The target is a volume per atom of 17.517 Å³ for MgSn5O6 (P4mm), with a tolerance of 0.030 Å³, and the setting to be varied is the biaxial strain in the (001) plane. The calculations are done with r2SCAN+D3(BJ) in VASP. Only the settings -1.5, -0.75, 0, +0.75 and +1.5 % are available for the runs.

At 0 %, the first run gives a value of 17.301 Å³. Stretching a crystal usually gives it more volume, as is known from physics. With the current value too low, this fixes the side on which the next setting lies, and +1.5 % was therefore run. Its result was 17.576 Å³. The target lies between the results at 0 % and +1.5 %, so the next run is made at +0.75 %, between the two. It gives 17.445 Å³. No available setting meets the target. The neighbouring settings +0.75 % and +1.5 % give results on either side of 17.517 Å³, but both lie outside the tolerance. Of the two, +1.5 % comes closer, with 17.576 Å³, and a linear interpolation between them places the target at about +1.16 %.